The aim of this part of the work was to locate the strain along [0001] under uniaxial stress for which the mean nearest-neighbour distance of TaVN2 (P3m1) equals 1.9996 Å within a tolerance of 0.0010 Å. The calculations were carried out with PET-OMat-S in UPET. Since runs are possible only at -3, -2, -1 and 0 %, the answer is restricted to these values.

The search started from 0 %, which gives a value of 2.0186 Å. It is known that stretching a crystal usually moves its atoms apart. As the current result was too high, this pointed to −2 % as the next setting, and the run there gave 2.0084 Å. From a linear estimate through the previous two runs, the target should lie at about −3.7 %. The closest setting that can be used is −3 %, and it gives 1.9994 Å. This is close enough to the target of 1.9996 Å to fall within the tolerance, which ended the search.